At which biaxial strain in the (11-20) plane does the mean nearest-neighbour distance of Al3InP4 (P3m1) come to 2.407 Å, within 0.001 Å? Calculations with CHGNet 0.3.0 in the chgnet package are used to answer this. Results can be obtained for 0, +1, +2 and +3 %, and for no setting in between or beyond.

The search begins at 0 %, which gives 2.397 Å.

So far the result is too low. It is known that stretching a crystal usually moves its atoms apart. This points to +2 % as the next setting, and it gives 2.405 Å.

Moving further in the same direction to +3 % gives 2.407 Å.

This is within the tolerance, and the search ends here.

The table below lists all runs described above in the order they were performed.

<table>
<tr><th>strain (%)</th><th>mean nearest-neighbour distance (Å)</th></tr>
<tr><td>0</td><td>2.397</td></tr>
<tr><td>2</td><td>2.405</td></tr>
<tr><td>3</td><td>2.407</td></tr>
</table>